Which of 13 crystals that contain copper has a density of 5.458 g/cm³, within 0.400 g/cm³? Each candidate is calculated in turn. The calculations use PBEsol in the unnamed code. Known values of the mean atomic mass for the candidates are these.

| candidate | structure | mean atomic mass (u) |
|---|---|---|
| CuScO2 | R3m | 35.12 |
| InCuAg | half-Heusler | 95.41 |
| Cu2Ir | I4/mmm | 106.44 |
| MgCu3Se2S2 | P3m1 | 54.63 |
| CuS | P4_2/mmc | 47.80 |
| BaSrCu2S2F2 | P4mm | 56.77 |
| Ni2CuAg3Sn2 | Pm | 92.75 |
| CuPt3 | I4/mmm | 162.20 |
| Cu7Au | Fm-3m | 80.22 |
| CuAgBr2 | P-4m2 | 82.81 |
| Cu2HgSnTeSeS2 | Cm | 89.64 |
| Ba2CuO3 | Immm | 64.37 |
| VCu2 | Immm | 59.34 |

Among crystals that contain copper, a higher mean atomic mass mostly goes with a higher density. Earlier results show this. The choice of candidate follows from it.

The search starts with Ba2CuO3. The result is 6.459 g/cm³. This lies above the target. The search moves to a lower mean atomic mass. The candidate is MgCu3Se2S2 (54.63 u), and it gives 4.642 g/cm³. Linear estimate: the target lies at a mean atomic mass of about 59.00 u. Among those left, VCu2 is closest, with 59.34 u. It gives 8.347 g/cm³. That is too high. The next candidate has a lower mean atomic mass. It is BaSrCu2S2F2, with a mean atomic mass of 56.77 u. It gives 5.471 g/cm³. It matches the target of 5.458 g/cm³. The search stops after four runs.